Searching crystals that contain manganese for a wanted Fermi velocity

Among 12 crystals that contain manganese, which one has a Fermi velocity close to 4.69 ×10⁵ m/s? We accept anything within 0.10 ×10⁵ m/s. Each run is a WC calculation in SIESTA.

Before any run, we have the mean atomic mass of each candidate. It is listed below.

```
candidate   structure  mean atomic mass (u)
MnCo2       CdI2 type                  57.6
MnFePt2         I-4m2                 125.2
MnTlNi2       Heusler                  94.2
MnInNi2       Heusler                  71.8
MnFePd2         I-4m2                  80.9
MnZn3      Cu3Au type                  62.8
MnNi        CsCl type                  56.8
MnCo          WC type                  56.9
Mn3Ge      Cu3Au type                  59.4
MnAu        CsCl type                 126.0
MnZn        CsCl type                  60.2
MnFeCoNi         Pmmm                  57.1
```

Earlier results give us a hint for crystals that contain manganese. Those with a higher mean atomic mass mostly have a higher Fermi velocity as well. We let this guide the choice.

1. We start with MnAu. The result is 7.03 ×10⁵ m/s.
2. The value is above the target. Next comes a crystal with a lower mean atomic mass: MnFePd2, at 80.9 u. Its result is 3.05 ×10⁵ m/s.
3. Draw a straight line through the last two results. It puts the target at a mean atomic mass of about 99.5 u. Of the crystals left, MnTlNi2 comes nearest, at 94.2 u. It gives 4.63 ×10⁵ m/s.

This meets 4.69 ×10⁵ m/s within the tolerance. So the search has found its crystal.